The volume per atom that gives W (diamond) a chosen pressure

The task is to find a volume per atom for W (diamond). At that volume per atom, the pressure should be −5.3 GPa, within 0.6 GPa. Calculations with BLYP in the unnamed code answer this. The settings at which a calculation may be performed are restricted to 22.762, 24.832, 26.901, 27.935 and 28.97 Å³.

At 28.97 Å³, the first run yields −9.9 GPa. So far the result was too low. It is known that a smaller volume means a higher pressure. That pointed to 27.935 Å³ as the next setting. The run gave −7.2 GPa. A linear estimate from the last two runs points to about 27.2 Å³. The run at 26.901 Å³ is the nearest possible. Its value is −4.0 GPa. The search ends without a match. 26.901 Å³ and 27.935 Å³ are neighbouring settings. Their results bracket −5.3 GPa. Both miss the tolerance. 26.901 Å³ comes closest, with −4.0 GPa. Linear interpolation puts the target at about 27.3 Å³.